# Selecting from films with (010) faces by electron affinity

We have 12 films with (010) faces and want one with an electron affinity of 3.77 eV, give or take 0.07 eV. The electron affinity is obtained from WC calculations in SIESTA, for one candidate after another. We take the structures as relaxed with PBEsol, a separate method from the one behind the tabulated values.

From earlier calculations, the candidates have these values of band gap:

```
candidate	crystal structure	film	band gap (eV)
Si4GeSn(010)	Cm	6.0 Å, H-capped	1.4
AlHO2(010)	Pnma	5.7 Å	4.5
In3SbAsP(010)	Cm	8.7 Å	1.1
LaYO3(010)	P2_1/m	5.6 Å	3.0
GaAgAsBr(010)	Cc	8.3 Å	1.3
La2ScInO6(010)	P2_1/c	5.9 Å	2.9
Ba2LaNbO6(010)	C2/m	9.1 Å	2.3
TiPdSi2(010)	Pmc2_1	4.8 Å	0.2
ZnCd3Se3S(010)	Cm	4.2 Å	2.6
AlIn2As3(010)	Imm2	18.9 Å	0.8
ZnCdHgTe3(010)	Imm2	9.0 Å	1.4
Ge5Sn(010)	Imm2	18.5 Å, H-capped	0.2
```

For films with (010) faces, previous results suggest that the electron affinity is mostly smaller where the band gap is larger. The choice is guided by this. The first candidate is Si4GeSn(010), with an electron affinity of 3.34 eV. Since this falls short, we choose a candidate with a smaller band gap, namely AlIn2As3(010) (0.8 eV). Its result is 4.07 eV. Fitting a straight line to the last two results gives a band gap of about 1.0 eV for the target. The best match left is In3SbAsP(010), with 1.1 eV, and it gives 3.71 eV. Since the result lies within the tolerance, this is the crystal sought and no further candidates need checking.